**Share of W replaced by Mo required for a target lattice parameter a in YTaW4 (F-43m)**

For YTaW4 (F-43m), the share of W replaced by Mo giving a lattice parameter a of 7.5572 Å, within 0.0020 Å, was sought. The runs used PBEsol in GPAW 26.7.0. Runs were available for 0, 25, 50, 75 and 100 %, and only for these.

Starting at 25 %, the calculation returned 7.5685 Å. The value was above the target. With one run only the direction was unknown, so 50 % was tried next, giving 7.5561 Å. Since this met the target within the tolerance, the search was complete after two runs. Interpolation between the runs put exactly 7.5572 Å at about 47.8 %.